### BN (P-6m2): volume per atom against strain along [1-100] under uniaxial stress

Which strain along [1-100] under uniaxial stress brings the volume per atom of BN (P-6m2) to 8.639 Å³? We accept results within 0.020 Å³. Each run is done with VASP at the r2SCAN+rVV10 level. Runs can be done at -4.5, -3, -1.5 and 0 % and nowhere else. Any answer has to come from one of these settings.

At -4.5 %, the first calculation gives 8.424 Å³.

So far the result is too low. From physics, stretching a crystal usually gives it more volume. The next setting is chosen on the side this points to. -3 % gives 8.530 Å³.

A straight line through the last two runs reaches the target at about -1.5 %. The nearest available setting is -1.5 %, which gives 8.636 Å³.

The result falls within the tolerance. The search is done, with three runs in total.